We now use MACE 0.3.16 and MACE-MPA-0 to find out at what strain along [110] under uniaxial stress the transverse strain of HgTe (zinc blende) comes to 0.23 %, allowing a tolerance of 0.05 %. Only the following settings are available for the runs: -1.6, -0.8, +0.8 and +1.6 %.

Starting at +1.6 %, we obtain −0.54 %. With the value currently too low, we can use the fact that a crystal that is stretched in one direction usually shrinks across it. This points us to −0.8 %, which gives 0.25 %. That falls within the tolerance, and the search is complete. If we interpolate between runs, the value would be exactly 0.23 % at roughly −0.739 %.